Our task is to find the pressure for which the minimum direct gap of NaF (rock salt) comes to 8.76 eV, allowing a deviation of 0.04 eV. The calculations are done with HSEsol in VASP. Before these calculations, the structures had been relaxed with another method, r2SCAN. Keep in mind that the search is limited to the settings 0, 2, 4 and 8 GPa, because runs can only be carried out at these.

Our first calculation is at 0 GPa. The result is 8.57 eV. We started at the edge of the range of settings. That result was too low, which left only the settings on one side as candidates. Of these, 2 GPa came next, with a result of 8.78 eV. The value is within the tolerance, which completes the search after two runs.